To determine at which biaxial strain in the (110) plane the mean nearest-neighbour distance of In8As7P (I-42m) comes to 2.605 Å (within 0.002 Å), we performed a series of PBEsol calculations with Quantum ESPRESSO 7.5. Runs can be carried out only at -0.75, 0, +0.75 and +1.5 %, with no intermediate settings.

A first calculation at +0.75 % gives a value of 2.617 Å. With the current value too high, the choice of the next setting follows from the fact that stretching a crystal usually moves its atoms apart. Accordingly, -0.75 % is calculated next and yields 2.601 Å.

Since the target falls between the values at -0.75 % and +0.75 %, we chose 0 %, which lies in between, and obtained 2.611 Å. Between the neighbouring settings -0.75 % and 0 %, the result passes through the target of 2.605 Å, yet neither of them lies within the tolerance. The setting -0.75 % comes closest, giving 2.601 Å, and a straight line between the two results reaches the target at about -0.45 %.